**Dependence of the minimum direct gap of GeC (zinc blende) on the biaxial strain in the (110) plane**

This section determines the biaxial strain in the (110) plane that brings the minimum direct gap of GeC (zinc blende) to 4.669 eV, to within 0.010 eV, using HSE06@PBE as implemented in GPAW. Before these calculations, the structures had been relaxed with PBEsol. Calculations are available only at the settings -2.25, -1.5, -0.75 and 0 %.

At 0 %, the first calculation yields 4.571 eV. The result of the first run, made at an end of the range, is too low. Only settings on one side are left, and -0.75 % comes next, giving 4.675 eV. This is close enough to the target of 4.669 eV, and the search stops. Exactly 4.669 eV would correspond, by interpolation between the runs, to about -0.707 %.